### Which of the crystals of space group P-6m2 has the wanted minimum direct gap

We search 10 crystals of space group P-6m2 for a minimum direct gap of 3.17 eV, within 0.09 eV, calculating one candidate at a time with r2SCAN in the unnamed plane-wave code.

From earlier calculations, the formation energy of each candidate is already known, and the values are listed below.

| candidate | formation energy (eV/atom) |
|---|---|
| LaScIn2O6 | -2.490 |
| GaAlN2 | -0.924 |
| ScAlIn2O6 | -2.641 |
| Sr3BiP | -0.944 |
| AuBiS2 | -0.210 |
| Pb6TeSe5 | -0.535 |
| LuSc2AlO6 | -3.548 |
| NaBiS2 | -0.527 |
| Mg2ZnO3 | -2.466 |
| ScZn2Te3F | -1.155 |

To decide which candidate to try, we rely on earlier results for crystals of space group P-6m2, in which those with a higher formation energy mostly have a smaller minimum direct gap. For the first candidate, Pb6TeSe5, the calculation gives 1.16 eV. That is too low, so the next candidate should have a lower formation energy: ScAlIn2O6, with -2.641 eV/atom, which gives 3.12 eV. We have therefore found the crystal in question and can stop here.